Which of these 10 crystals of space group P2/m that contain nitrogen has a density of 4.9 g/cm³, give or take 0.2 g/cm³? We go through them one by one, computing the density with PBEsol in VASP 6.6.1.

To guide the choice, this is the mean atomic mass of every candidate, already known:

| candidate | mean atomic mass (u) |
|---|---|
| ZrTiCr2N4 | 37.39 |
| Y2ScGaN4 | 43.56 |
| NbMo3N4 | 54.60 |
| Hf2VN3 | 74.99 |
| Y2ScAlN4 | 38.22 |
| SrCaN | 47.24 |
| Cr2WMoN4 | 54.98 |
| Y6ScInN8 | 50.33 |
| Zr6CN5 | 52.45 |
| Y2ScInN4 | 49.20 |

What guides the choice is a trend in earlier results for crystals of space group P2/m that contain nitrogen: where the mean atomic mass is higher, the density is mostly higher too.

We start with SrCaN, and its density comes out as 3.0 g/cm³.

The value is too low. The next choice is therefore Cr2WMoN4, which has a higher mean atomic mass of 54.98 u, and its result is 10.2 g/cm³.

Following a straight line through the last two results lands at a mean atomic mass near 49.28 u. Y2ScInN4, at 49.20 u, is the nearest remaining match, and it gives 6.2 g/cm³.

We were aiming for 4.9 g/cm³, and combining everything computed so far with the rule we searched by, the wanted crystal should have a mean atomic mass between 47.24 u and 49.20 u. The trouble is that no untried candidate lies in that range. Across three runs, the closest value was 6.2 g/cm³, for Y2ScInN4.